This search asks which of 10 crystals of space group P-1 has a minimum optical phonon frequency of 30.48 cm⁻¹ to within 3.00 cm⁻¹. Candidates are calculated one by one with PET-OMAD-S, using UPET 0.3.1.

Here are the bulk moduli of the candidates, from calculations done before.

```json
[
  {"candidate": "V2GaBiO8", "bulk modulus (GPa)": 87.13},
  {"candidate": "Sb4Te3Se3", "bulk modulus (GPa)": 31.77},
  {"candidate": "La3GeI5", "bulk modulus (GPa)": 14.40},
  {"candidate": "Tl2SnSe3", "bulk modulus (GPa)": 16.57},
  {"candidate": "La3SiI5", "bulk modulus (GPa)": 11.56},
  {"candidate": "TaVSe5", "bulk modulus (GPa)": 57.51},
  {"candidate": "TaVS5", "bulk modulus (GPa)": 54.33},
  {"candidate": "ScV2GaO8", "bulk modulus (GPa)": 127.16},
  {"candidate": "HfWO4", "bulk modulus (GPa)": 240.56},
  {"candidate": "ReSb4", "bulk modulus (GPa)": 80.22}
]
```

For crystals of space group P-1, earlier results suggest that the bulk modulus and the minimum optical phonon frequency tend to rise together. That helps in choosing which candidate to try.

We start with TaVS5, which gives 64.79 cm⁻¹.

Too high, so we pick a lower bulk modulus. For La3SiI5, with 11.56 GPa, we get 14.94 cm⁻¹.

A linear estimate from the last two results places the target near a bulk modulus of 24.89 GPa. The closest remaining candidate is Sb4Te3Se3, with 31.77 GPa. It gives 37.81 cm⁻¹.

Linear estimation from the last two results points to a bulk modulus of about 25.29 GPa. Next is Tl2SnSe3, closest at 16.57 GPa, giving 16.56 cm⁻¹.

We did not find the crystal we were looking for. The results and the guiding rule narrow the bulk modulus down to the range from 16.57 GPa to 31.77 GPa, yet no untried candidate on our list sits inside it. Of everything computed, Sb4Te3Se3's value of 37.81 cm⁻¹ came closest.